Using DD-r2SCANH in VASP 6.6.1, I searched 15 crystals of two elements for a band gap of 3.8 eV, within 0.1 eV, one calculation at a time. All structures were first relaxed with r2SCAN, and the calculations start from those.

Each candidate's mean atomic mass was available before the search:

| candidate | structure | mean atomic mass (u) |
|---|---|---|
| In2Se3 | I4_1md | 93.3 |
| Ga2O3 | C2/m | 37.5 |
| CdSe | zinc blende | 95.7 |
| MgO2 | Pa-3 | 18.8 |
| SnO2 | rutile | 50.2 |
| Rb2O | antifluorite | 62.3 |
| GeSe2 | C222_1 | 76.9 |
| Ta2O5 | Pmmn | 63.1 |
| GaP | zinc blende | 50.3 |
| Nb2O5 | Pmmn | 38.0 |
| SiS2 | I-42d | 30.7 |
| BeSe | zinc blende | 44.0 |
| SrO | NiAs type | 51.8 |
| CaC2 | P4_2/mnm | 21.4 |
| BaC2 | C2/m | 53.8 |

Earlier results for crystals of two elements show that those with a higher mean atomic mass mostly have a smaller band gap, and I used this to guide my choice. The search opens with SiS2, whose band gap turns out to be 4.7 eV. Since the value is too high, I chose BeSe, with a mean atomic mass of 44.0 u, which is higher. The result is 4.1 eV. A linear estimate points to a mean atomic mass of roughly 50.6 u. Among the remaining crystals, GaP is closest at 50.3 u, and its result is 2.3 eV. The linear estimate from the last two results is a mean atomic mass of about 45.0 u. SnO2, with 50.2 u, is nearest among those left and gives 3.7 eV. That value is what I was looking for, so the search ends with this crystal.